Our target is a volume per atom of 27.28 Å³ for AlIn6As7 (Cm), within 0.01 Å³. We vary the strain along [100] under uniaxial stress and calculate each setting with PBEsol in the unnamed code. The answer has to come from a fixed set of settings, because runs are possible only at -1.6, -0.8, 0, +0.8 and +1.6 %.

We start with +1.6 % and obtain 27.49 Å³. The value so far is too high. Since stretching a crystal usually gives it more volume, we move to 0 %, which gives 27.35 Å³. The last two runs, joined by a straight line, put the target at about −0.80 %. We take −0.8 % as the nearest setting and find 27.28 Å³. The result matches 27.28 Å³ within the tolerance, which ends the search.